### Pressure as a means of fixing the lattice parameter a of SiO2 (Fd-3m)

Aim: to find the pressure at which the lattice parameter a of SiO2 (Fd-3m) reaches 7.534 Å, within 0.004 Å. Method: Tersoff calculations in LAMMPS. Only the settings 0, 1.5, 3 and 4.5 GPa are available for the calculations.

The first run is made at 0 GPa and gives 7.592 Å. At this stage the result is too high, and pressure usually shortens the lattice parameters. Setting 3 GPa is therefore run next. It gives 7.531 Å. With this result inside the tolerance, the search is concluded. Interpolated between neighbouring runs, exactly 7.534 Å falls at about 2.85 GPa.